**Determination of the biaxial strain in the (110) plane yielding a specified mean nearest-neighbour distance for Zr3VC4 (Pm-3m)**

The question is at which biaxial strain in the (110) plane the mean nearest-neighbour distance of Zr3VC4 (Pm-3m) comes to 2.225 Å, within 0.005 Å. It was answered by calculations with LDA using CP2K 2026.2. Calculations can be performed only at the following settings: -2, -1, 0, +1 and +2 %.

At 0 %, the first calculation yielded 2.260 Å. Because stretching a crystal usually moves its atoms apart, a value that is too high indicates on which side the next setting should lie. Accordingly, −2 % was tried, with a result of 2.215 Å. With the target enclosed by the runs at −2 % and 0 %, the setting −1 % was chosen in between. It yielded 2.238 Å. Between −2 % and −1 %, two neighbouring settings, the target of 2.225 Å is passed, but neither result lies within the tolerance. The nearer one belongs to −2 % and amounts to 2.215 Å. On a straight line between the two, the target would be reached at about −1.6 %.

The table below gives every run in the sequence in which it was carried out.

```json
[
  {"strain (%)": 0, "mean nearest-neighbour distance (Å)": 2.260},
  {"strain (%)": -2, "mean nearest-neighbour distance (Å)": 2.215},
  {"strain (%)": -1, "mean nearest-neighbour distance (Å)": 2.238}
]
```